### Si4SnC5 (R3m): biaxial strain in the (0001) plane required for a target strain normal to the plane

For Si4SnC5 (R3m), the aim is a strain normal to the plane of 0.196 %, within 0.040 %, by adjusting the biaxial strain in the (0001) plane. Each run is calculated with GFN1-xTB in tblite. Runs could be performed at -1, -0.5, +0.5 and +1 % and at no other settings.

Starting at -1 %, the result is 0.399 %. The result is too high, and because a crystal that is stretched in a plane usually gets thinner across it, the search moves to +0.5 %, where the value is -0.193 %.

A straight line through the last two runs reaches the target at about -0.49 %. The nearest available setting, -0.5 %, gives 0.196 %. With this value inside the tolerance, no further runs are needed.